Target: a band gap of 1.720 eV for MoO3 (P2_1/m), within 0.010 eV. Setting: biaxial strain in the (001) plane. Method: rev-vdW-DF2 in Quantum ESPRESSO 7.5. Calculations are available only at -1.5, -1, -0.5 and 0 %.

The search begins at 0 %, with a result of 1.799 eV. The search began at an end of the available settings. That result exceeds the target. The next candidate is −1 %, on the only side left. It yields 1.632 eV. Drawing a straight line through the last two results points to about −0.47 %. At the nearest setting, −0.5 %, the result is 1.717 eV. This is within the tolerance of the target, so the search stops.